At what pressure does Ta3NbO10 (Amm2) arrive at a lattice parameter b of 7.04 Å, give or take 0.01 Å? The search below answers this with PET-MAD-S 1.6 calculations in UPET 0.3.1. Runs are available at 0, 1.5, 3 and 4.5 GPa and at no other settings.

Starting at 0 GPa, the calculation returns 7.13 Å.

It is known that pressure usually shortens the lattice parameters. Since the value found so far is too high, the search shifts accordingly to 3 GPa, where the result is 7.04 Å.

With that, the target of 7.04 Å is met within the tolerance, and two runs turned out to be enough.